# Finding a crystal with a wanted mean nearest-neighbour distance among crystals of three elements

We searched 9 crystals of three elements for a mean nearest-neighbour distance of 2.644 Å within 0.030 Å, calculating one candidate at a time with LDA in GPAW 26.7.0. The mean atomic mass is already known for all candidates:

\begin{tabular}{lr}
\hline
candidate & mean atomic mass (u) \\
\hline
TaGaRu2 (Heusler) & 113 \\
LiNbS2 (P6\_3/mmc) & 41 \\
Cr2FeSe4 (C2/m) & 68 \\
YAlO3 (P3m1) & 33 \\
LiSbO2 (P4mm) & 40 \\
NbCu3S4 (P-43m) & 51 \\
CaMgSe2 (P4/mmm) & 56 \\
AlGa3P4 (I-42m) & 45 \\
Ga2CdTe4 (I-4) & 109 \\
\hline
\end{tabular}

Among crystals of three elements, a higher mean atomic mass has mostly gone with a larger mean nearest-neighbour distance in earlier results. The choice follows this.

The first candidate is LiNbS2, with a mean nearest-neighbour distance of 2.470 Å.

Below the target, hence NbCu3S4 next, whose mean atomic mass of 51 u is higher. Result: 2.298 Å.

Contrary to the rule of thumb, NbCu3S4 moved the result away from the target. The mean atomic mass alone does not decide, and the search continues. Since the value is too low, we pick Cr2FeSe4 with its higher mean atomic mass (68 u) and obtain 2.336 Å.

Since the value is too low, we pick Ga2CdTe4 with its higher mean atomic mass (109 u) and obtain 2.631 Å.

That matches 2.644 Å within tolerance, and this crystal is the one looked for, found after four runs.